Which of these 12 crystals that contain sulfur has a volume per atom of 22.7 Å³, give or take 0.4 Å³? We work through them one by one with PBE runs in VASP. For guidance, the mean atomic mass of each candidate, already known:

```
candidate,structure,mean atomic mass (u)
NbVS3,cubic perovskite,48.0
SnS4,I-43m,49.4
Ga2TeS5,I4,53.4
In2S,Amm2,87.2
Sb3S,P6_3/mmc,99.3
Na2PS,P6/mmm,27.3
Hf3SnS8,R-3m,75.9
SbS2,P6_3/mmc,62.0
Zr2TiS4,P6/mmm,51.2
BiS,NiAs type,120.5
Be2B2S5,P4/mmm,22.2
BeS2,P4mm,24.4
```

For crystals that contain sulfur, past results show mean atomic mass and volume per atom mostly rising together: a higher mean atomic mass, a larger volume per atom. That steers the search. Run 1 is SbS2, and the volume per atom comes out as 28.1 Å³. Too high, so we chose Na2PS, with a lower mean atomic mass of 27.3 u. It gives 22.8 Å³. That settles it: this is the crystal we were looking for.